At what biaxial strain in the (100) plane does the mean nearest-neighbour distance of AlBN2 (Cm) come to 1.595 Å, within 0.001 Å? Calculations with PET-MAD-S 1.6 in UPET 0.3.1 answer this. The available settings are limited to -1.6, -0.8, 0, +0.8 and +1.6 %.

The first run, at +0.8 %, gives 1.589 Å. Our current value is too low, and stretching a crystal usually moves its atoms apart. The search therefore moves to +1.6 %, which gives 1.595 Å. This lies within the tolerance around the target of 1.595 Å, and the search stops after two runs.